# A search among crystals of space group Cm that contain arsenic for a crystal with a given estimated Vickers hardness

Aim of this experiment: find, among 14 crystals of space group Cm that contain arsenic, one with an estimated Vickers hardness of 4.5 GPa (tolerance 0.1 GPa). Method: PET-MAD-S 1.6 in UPET 0.3.1, one candidate after the other.

The following table gives, for each candidate, the formation energy as found in earlier calculations.

```
candidate       formation energy (eV/atom)
Ga2InSb2As                         -0.2673
Al4SbAsP2                          -0.5277
Ga5SbAs4                           -0.3901
Al5Ga3As4P4                        -0.3576
In3BAs2P2                          -0.1281
Al5In2Sb6As                        -0.2813
AlGaSbAs                           -0.3543
AlGaIn4As6                         -0.4140
Al2GaIn3Sb3As3                     -0.2738
Al5Sb2As2P                         -0.4577
GaIn2AsP2                          -0.3970
Al5In2AsP6                         -0.6047
AlGaInAs3                          -0.4698
Al3GaSb3As                         -0.3108
```

For crystals of space group Cm that contain arsenic, earlier results indicate that the estimated Vickers hardness is mostly lower when the formation energy is higher. The next candidate is chosen with this in mind.

We start with In3BAs2P2 and obtain an estimated Vickers hardness of 4.2 GPa. Since we are below the target, we move to a lower formation energy. Ga2InSb2As, at -0.2673 eV/atom, gives 4.3 GPa. A straight line through the last two results puts the target at a formation energy of about -0.5457 eV/atom. Of the remaining candidates, Al4SbAsP2 (-0.5277 eV/atom) comes nearest. It gives 5.8 GPa. From a linear estimate through the two most recent results, the target should lie at a formation energy of about -0.3020 eV/atom. The next candidate is Al3GaSb3As, with -0.3108 eV/atom, and it gives 4.5 GPa. This value matches the target of 4.5 GPa, so the crystal is the one sought, and we stop here.